**Share of Zn replaced by Cd needed for the target density of Mg2Zn3O5 (Cm)**

Goal: the share of Zn replaced by Cd at which the density of Mg2Zn3O5 (Cm) reaches 4.4 g/cm³, within 0.1 g/cm³. Calculations with MACE-MPA-0 in MACE answer this. At present, runs can be done only at 0, 33.3, 66.7 and 100 %.

Starting at 100 % gives 5.2 g/cm³. Result of the first run: too high, at the end of the range of settings. The search therefore continues on the one remaining side, with 33.3 %, which gives 4.7 g/cm³. Still short of the target after a step in the right direction. The next run, at 0 %, gives 4.4 g/cm³. With 4.4 g/cm³ at 0 %, the target is met after three runs.